The question is which of 10 crystals that contain indium reaches a transverse speed of sound of 2.5 km/s, within 0.1 km/s. Each candidate is calculated in turn, with r2SCAN in the unnamed code.

The candidates, with their known mean atomic mass:

```
candidate,mean atomic mass (u)
In6Sb3As2P (P3m1),102.92
Ga4In2As3P3 (P1),68.85
ScInSi2O7 (C2),29.81
AlIn3P3N (P3m1),59.80
AlInCu2O4 (P-3m1),41.61
GaIn5SbAs5 (P3m1),95.02
Sc3In2N5 (I4/mmm),43.45
ScGaIn2O6 (R3),44.03
AlIn3N4 (R-3m),53.43
AlGa3In2N6 (P3m1),45.82
```

Guide for the search: in earlier results for crystals that contain indium, the transverse speed of sound is mostly lower where the mean atomic mass is higher.

1. Start with AlIn3N4. The run gives 3.9 km/s.
2. This is too high. The next choice is GaIn5SbAs5, whose mean atomic mass is higher, at 95.02 u. It gives 2.2 km/s.
3. This is too low. The next choice is Ga4In2As3P3, whose mean atomic mass is lower, at 68.85 u. It gives 3.0 km/s.

Result: no match found. The target was 2.5 km/s. The search rule and the completed runs place the expected mean atomic mass between 68.85 u and 95.02 u. None of the remaining candidates falls in that interval. Closest value: 2.2 km/s, for GaIn5SbAs5.